For In4CdP4S (R3m), we look for the biaxial strain in the (0001) plane that gives a volume per atom of 26.04 Å³ within 0.05 Å³. Each run is a calculation with PBEsol in VASP 6.6.1. Each run must use one of the following settings: -1, 0, +1 and +2 %.

At +1 %, the calculation yields 25.66 Å³. It is known that stretching a crystal usually gives it more volume. With the present value too low, the search therefore continues with +2 %, and the result is 26.01 Å³. Since this is within the tolerance, the search is complete.